Find, among 9 crystals of space group P3m1, one with a maximum zone-centre phonon frequency without LO shift of 273.8 cm⁻¹ within 20.0 cm⁻¹. Each candidate is calculated in turn with SevenNet-0 in SevenNet. The mean atomic mass of each candidate is already known:

```
candidate,mean atomic mass (u)
MgZn5Cd2Te8,99.80
Al3Sb2As,66.56
ScInO3,41.55
ScAlB2N4,18.70
SrMg2CO,32.85
ScAlIn2N4,44.70
ScGaInN3,45.25
MgZn5Cd2Se8,75.49
MgCd2NiO4,46.48
```

Guide: in earlier results for crystals of space group P3m1, the maximum zone-centre phonon frequency without LO shift is mostly lower where the mean atomic mass is higher.

The search begins with ScInO3, giving 551.6 cm⁻¹. To bring the value down, we choose a higher mean atomic mass. Al3Sb2As has 66.56 u and gives 310.7 cm⁻¹. By a straight line through the last two points, the target needs a mean atomic mass near 70.39 u. MgZn5Cd2Se8, with 75.49 u, is closest among the rest and yields 277.3 cm⁻¹. This is the crystal sought, found after three runs.